## Which of the crystals that contain lutetium has the bulk modulus we are after?

We have 8 crystals that contain lutetium and want the one with a bulk modulus of 188 GPa, allowing 5 GPa. The bulk modulus is calculated with PBE in the unnamed plane-wave code for one candidate at a time. The table below lists the formation energy for each candidate, taken from earlier calculations.

```
candidate   structure  formation energy (eV/atom)
LuScAl2O6      P2_1/c                     -3.0487
LuNbGe2O8       I-4m2                     -2.2699
LuNbSi2O8       I-4m2                     -2.8641
Lu3ScS4         Pm-3m                     -1.8363
LuYAl2O6        P-3m1                     -3.2137
Lu2Si3N4O3    P-42_1m                     -2.0024
GdLuIn2       Heusler                     -0.4362
Lu2Ga8Cu       P4/mmm                     -0.3568
```

For crystals that contain lutetium, a higher formation energy mostly goes with a lower bulk modulus, according to earlier results. This helps us decide which candidate to try.

1. Our first run is for Lu2Si3N4O3, which gives 157 GPa.
2. The result is below the target. We therefore pick a crystal with a lower formation energy, LuNbSi2O8 (-2.8641 eV/atom), and get 196 GPa.
3. The value is too high, so we choose LuNbGe2O8, which has a higher formation energy of -2.2699 eV/atom. The calculation gives 181 GPa.

The search ends here without a hit. The rule that guided it, combined with what we computed, points to a formation energy somewhere from -2.8641 eV/atom to -2.2699 eV/atom. There is no untried candidate in that interval, so we stop. For the record, the closest result was the one for LuNbGe2O8, at 181 GPa.